For LiZnP (half-Heusler), we want the share of P replaced by Sb at which its bulk modulus equals 66.7 GPa within 1.0 GPa. Runs with PET-MAD-S 1.6 in UPET settle this. Only the settings 0, 25, 50, 75 and 100 % were available for the calculations.

Our first run is at 75 %, and it comes out at 47.4 GPa. That is too low, and one run does not tell us which way to go, so a second run follows at 25 %. It gives 59.4 GPa. The direction was right, the step too small. At 0 %, further on, the result is 66.7 GPa. Since the result now agrees with the target within the tolerance, no further runs are needed.